**Selection from crystals that contain germanium on the basis of Young's modulus**

A crystal with a Young's modulus of 143.7 GPa, within 6.0 GPa, was searched for among 14 crystals that contain germanium. To this end, the Young's modulus was computed with SevenNet 0.13.0, using SevenNet-l3i5, for one candidate at a time. The following table lists the candidates together with their volume per atom, taken from earlier calculations.

```
candidate,structure,volume per atom (Å³)
Zr4Ni7Ge6,Im-3m,14.367
HfPd4Ge,P-6m2,16.197
MgHgGeSnO6,R3,11.916
Zr3GeO8,Immm,12.395
Pd4Si3Ge,Pm,15.534
ScInSiGeO7,P1,12.639
ZrZn2GeO6,R3,11.063
Si3Ge3N8,R3,10.652
CoNiPt2Ge4,Pm,15.077
ZrHfGe2O8,Pm,11.846
CdGeH2O4,Pm,9.389
In4Si2GeSnO14,Cm,13.335
Si7Ge3Sn2,Cm,23.425
ZrSi3Ge2C2,Pm,16.534
```

Candidates were selected with the help of earlier results for crystals that contain germanium, which show that a larger volume per atom mostly coincides with a lower Young's modulus. A value of 135.2 GPa was obtained for the first candidate, MgHgGeSnO6. The result lay below the target. Accordingly, a candidate with a smaller volume per atom was selected, namely ZrHfGe2O8 (11.846 Å³), which gave 78.0 GPa. With ZrHfGe2O8, the result departed from the target despite the rule of thumb, so the volume per atom is evidently not decisive on its own. The search was then continued. A crystal with a smaller volume per atom was required, since the result was too low. For CdGeH2O4, with 9.389 Å³, the calculation yielded 138.3 GPa. Agreement within the tolerance was thereby obtained, and the search among the crystals was ended after three runs.